The question taken up next concerns Ba3P4 (Fdd2): which thickness of a film with (010) faces gives it a band gap of 1.00 eV, to within 0.02 eV? It is settled by calculations with PBE+D4 in CP2K. Geometries were taken from an earlier relaxation with r2SCAN. Calculations are available at 4.6, 9.2, 13.8 and 18.3 Å and at no other settings.

At 18.3 Å, the starting point, the result is 0.51 eV. The first run was placed at one end of the range of settings, and its result came out too low. Only settings on one side are left to try, so the search moves to 9.2 Å, which gives 0.66 eV. That step was in the right direction, though too short. Going on to 4.6 Å gives 0.99 eV. That is close enough to the target of 1.00 eV, so no further run is needed.